Using G0W0@PBE in VASP, we vary the biaxial strain in the (10-10) plane for WS2 (R3m) until its band gap comes to 1.428 eV, within 0.010 eV. The structures used here come from an earlier relaxation with PBE+D3(BJ). Runs are possible only at the following settings: -2, -1, 0, +1 and +2 %.

The search begins with a run at 0 %, which gives 1.371 eV. This is too low, and one run does not tell us which way to go. A second run at +2 % gives 1.484 eV. A straight line through the two latest results hits the target at about +1.0 %. The closest setting is +1 %, with a result of 1.429 eV. That is close enough to the target of 1.428 eV, and the search stops.